For Mo2TeSe3 (P3m1), we look for the biaxial strain in the (0001) plane that brings the mean nearest-neighbour distance to 2.5453 Å, allowing a deviation of 0.0010 Å, and we do so by running PBE+D3(BJ) calculations in GPAW 26.7.0. We should keep in mind that runs are possible only at -3, -2, -1 and 0 %.

At -3 %, the first calculation gives a value of 2.5419 Å. We know that stretching a crystal usually moves its atoms apart. With the current value too low, this points us toward -2 %, and the run there gives 2.5474 Å. The target of 2.5453 Å falls between the results for -3 % and -2 %, two adjacent settings, and neither is close enough to count. We therefore report the closer one, -2 %, with 2.5474 Å, and note that a linear estimate puts the target at about -2.4 %.